Adjusting the mean nearest-neighbour distance of MgO (rock salt) by share of O replaced by Se

For MgO (rock salt), the task is to locate the share of O replaced by Se that gives a mean nearest-neighbour distance of 2.1946 Å, with a tolerance of 0.0400 Å. The runs are done with PBEsol in GPAW. It is worth keeping in mind that the runs are limited to a fixed set of settings, namely 0, 25, 75 and 100 %.

Our first run is at 75 %. It gives 2.6202 Å.

That is too high, and a single run does not show which way to move, so a second run follows at 0 %. It gives 2.1090 Å.

Since the results at 0 % and 75 % bracket the target, we choose 25 %, which lies between them, and obtain 2.3254 Å.

No setting meets the tolerance. The target of 2.1946 Å falls between the results for the neighbouring settings 0 % and 25 %, and there is no setting between these two to try. Of the two, 0 % comes closer, giving 2.1090 Å. Interpolating linearly, we would expect the target near 10 %.